## Tuning the strain normal to the plane of Fe2Ni (I4/mmm) through the biaxial strain in the (001) plane

To find the biaxial strain in the (001) plane at which Fe2Ni (I4/mmm) attains a strain normal to the plane of 1.37 %, within 0.20 %, we performed a series of PBE calculations with VASP 6.6.1. Since runs are possible only at -2, -1, +1 and +2 %, the answer is restricted to these values.

The first calculation, at -2 %, gives 1.81 %. It is known that a crystal that is stretched in a plane usually gets thinner across it. As the current result was too high, this pointed to +1 % as the next setting, and the run there gave -0.90 %. Because the values at -2 % and +1 % lie on either side of the target, the following run was placed at -1 %, in between, and gives 0.89 %. The search ended without a suitable setting. The results for the neighbouring settings -2 % and -1 % bracket the target of 1.37 %, but neither lies within the tolerance. The closer of the two is -2 %, at 1.81 %, and linear interpolation between them places the target at about -1.5 %.